This memo records a search for the thickness of a hydrogen-capped film with (110) faces at which SiC (zinc blende) has a minimum direct gap of 2.095 eV, within 0.040 eV, using r2SCAN in VASP 6.6.1. Before these calculations, all structures had been relaxed with PBE. Runs are available only at the following settings: 6.2, 9.3, 12.4 and 15.5 Å.

Run 1 at 6.2 Å: 2.860 eV.

The extreme setting used first gave a value above the target, so the search continues on one side only, with 9.3 Å. The result is 2.411 eV.

The last step went in the right direction but not far enough. The next run is at 15.5 Å, further on. It gives 2.074 eV.

This satisfies the tolerance, so no further runs are needed. Total: three runs.

All runs described above are listed below in the order in which they were made.

| thickness (Å) | minimum direct gap (eV) |
|---|---|
| 6.2 | 2.860 |
| 9.3 | 2.411 |
| 15.5 | 2.074 |